To find the pressure at which ZrO2 (fluorite) attains a mean nearest-neighbour distance of 2.2028 Å, within 0.0010 Å, we performed a series of rigid-ion Morse calculations with LAMMPS 22 Jul 2025. Since runs are possible only at 0, 2.5, 5, 7.5 and 10 GPa, the answer is restricted to these values.

An initial calculation at 10 GPa yields 2.1830 Å. It is known that pressure usually brings the atoms closer together. As the current result was too low, this pointed to 5 GPa as the next setting, and the run there gave 2.1937 Å. From a linear estimate through the previous two runs, the target should lie at about 0.7 GPa. The closest setting that can be used is 0 GPa, and it gives 2.2053 Å. Since the target falls between the values obtained at 0 GPa and 5 GPa, we chose 2.5 GPa, which lies between them, and obtained 2.1993 Å. The search ended without a suitable setting. The results for the neighbouring settings 0 GPa and 2.5 GPa bracket the target of 2.2028 Å, but neither lies within the tolerance. The closer of the two is 0 GPa, at 2.2053 Å, and linear interpolation between them places the target at about 1.0 GPa.